# Adjusting the biaxial strain in the (001) plane to reach a set mean nearest-neighbour distance in Rb4KNaAu2O2 (P4/mmm)

We sought the biaxial strain in the (001) plane at which the mean nearest-neighbour distance of Rb4KNaAu2O2 (P4/mmm) reaches 2.7632 Å to within 0.0030 Å, using PBEsol calculations in VASP 6.6.1. Runs are available at -4.5, -3, -1.5 and 0 % and at no other settings.

We began at 0 %, which yielded 2.7690 Å.
The next setting, -1.5 %, was selected on physical grounds: the value so far was too high, and stretching a crystal usually moves its atoms apart. This run gave 2.7529 Å.
No setting met the tolerance. The target of 2.7632 Å lies between the results for -1.5 % and 0 %, which are neighbouring settings, but neither result is close enough. The nearer of the two is 0 %, with 2.7690 Å, and linear interpolation between them places the target at about -0.5 %.